**Selecting films that contain selenium by their electron affinity: a worked example**

Among 12 films that contain selenium, we look for an electron affinity of 4.41 eV with a tolerance of 0.03 eV. The electron affinity of each candidate is calculated with LDA in CP2K, one at a time. Before these calculations, the structures had been relaxed with PBE, which is a different method. The following table gives the band gap of the candidates, taken from earlier calculations.

| candidate | crystal structure | film | band gap (eV) |
|---|---|---|---|
| Sn4PbSe5(100) | I4/mmm | 4.3 Å | 1.129 |
| BiSb3Te4Se2(010) | Cm | 6.3 Å | 0.588 |
| Mg2Zn3SnSe3S3(10-10) | P31m | 6.0 Å | 1.302 |
| Pb2SeS(110) | P4mm | 15.3 Å | 0.663 |
| ZnCd3Se2S2(010) | Cm | 10.4 Å | 1.299 |
| Mg6Te2SeS3(10-10) | P31m | 12.8 Å | 2.277 |
| Cd3SeS2(11-20) | P3m1 | 6.4 Å | 1.531 |
| GaCuSe2(110) | I-42d | 6.0 Å | 0.760 |
| Y2SeO2(11-20) | P-3m1 | 7.7 Å | 1.926 |
| ZnCdSe2(11-20) | R3m | 8.4 Å | 1.434 |
| Sn2TeSe(11-20) | R-3m | 4.4 Å | 1.045 |
| CdPbTeSe(11-20) | R3m | 8.7 Å | 1.542 |

Earlier results for films that contain selenium show that those with a larger band gap mostly have a smaller electron affinity. This rule guides the choice of the next candidate.

1. The first candidate is ZnCd3Se2S2(010). Its electron affinity comes out as 4.59 eV.
2. To lower the result, we choose a larger band gap. The candidate ZnCdSe2(11-20) (1.434 eV) gives 4.40 eV.

This matches the target of 4.41 eV within the tolerance, so this crystal is the one we are looking for.